# Tuning the density of AuPdSn4Sb4 (C222) through the strain along [010] under uniaxial stress

The task is to find the strain along [010] under uniaxial stress at which AuPdSn4Sb4 (C222) has a density of 8.50 g/cm³, within 0.01 g/cm³. Calculations with PBEsol, run in VASP 6.6.1, provide the answer. The available runs cover -1.2, 0, +1.2 and +2.4 % and nothing in between.

At +1.2 %, the first calculation yields 8.46 g/cm³.

The value so far is too low. Since stretching a crystal usually lowers its density, the next setting to try is -1.2 %, which gives 8.54 g/cm³.

A straight line through the last two runs reaches the target at about 0.0 %. The nearest available setting is 0 %, which gives 8.50 g/cm³.

This result falls inside the tolerance, and the search stops here.